For GaBSbP (P3m1), the biaxial strain in the (0001) plane giving a minimum direct gap of 0.89 eV, to within 0.03 eV, was sought through a series of calculations with PBE in FLEUR MaX-R8.1. The geometries used here came from an earlier relaxation with PBEsol. The runs were restricted to the following settings: 0, +1.5, +3 and +4.5 %.

The run at +4.5 % came first and gave 0.25 eV. The value from the first run was too low, and that run had already used a setting at the limit of the range. This left settings on one side only. The run with +1.5 % gave 0.66 eV.

The straight line through the two most recent results crossed the target near -0.2 %. At 0 %, the nearest available setting, the result was 0.89 eV. With this value inside the tolerance, the search was complete after three runs.